# Finding the biaxial strain in the (001) plane that gives Si2N2O (Cmc2_1) its target band gap

We want the biaxial strain in the (001) plane at which the band gap of Si2N2O (Cmc2_1) comes to 5.047 eV, give or take 0.040 eV. Calculations with PBE in GPAW should tell us. For this study, runs are limited to -2.4, -1.2, 0, +1.2 and +2.4 %, with nothing in between.

We start at 0 % and get 4.880 eV.

This falls short of the target, but from one run the direction is unclear. A run at +2.4 % gives 4.511 eV.

A linear estimate from the last two points puts the target near −1.1 %, so we run the closest setting, −1.2 %, and get 5.060 eV.

That is inside the tolerance, so the search stops here after three runs.